**Pressure as a control on the volume per atom of Na3SbSe4 (I-43m)**

Our target is a volume per atom of 21.6 Å³ for Na3SbSe4 (I-43m), within 0.2 Å³. We vary the pressure and calculate each setting with LDA in SIESTA 5.4.2. Here the calculation accepts only a few settings, namely 0, 1.5, 3, 4.5 and 6 GPa.

The first run, at 0 GPa, gives 24.3 Å³. The value so far is too high. Since pressure lowers the volume per atom, we move to 3 GPa, which gives 22.3 Å³.

The last two runs, joined by a straight line, put the target at about 4.0 GPa. We take 4.5 GPa as the nearest setting and find 21.6 Å³. That meets the target: at 4.5 GPa the value is 21.6 Å³.